Finding a chosen band gap among crystals that contain indium

Question: which of 11 crystals that contain indium has a band gap of 0.72 eV, within 0.10 eV? The band gap is calculated for one candidate at a time, with WC in ABINIT. The crystal structures were relaxed beforehand with PBEsol. Known mean atomic masses of the candidates:

| candidate | structure | mean atomic mass (u) |
|---|---|---|
| YZr2InN4 | Cmmm | 55 |
| GaInSb2 | R3m | 107 |
| AlInO3 | R3m | 38 |
| NaInW2O8 | P2 | 53 |
| YSc2InN4 | P2/m | 44 |
| InN | zinc blende | 64 |
| AlGaIn2S5O | Cm | 50 |
| InCuAgSn | Pm | 101 |
| ScAlGaInO6 | Cm | 35 |
| AlGaIn2O6 | R3 | 42 |
| In2SbP | R3m | 96 |

Earlier results for crystals that contain indium show that those with a higher mean atomic mass mostly have a smaller band gap. This guides the choice.

Run 1 is InN. Result: 0.00 eV. The result is below target. Next comes AlGaIn2S5O, whose mean atomic mass is lower at 50 u, and it gives 0.67 eV. This is the crystal that was looked for, so the search stops here.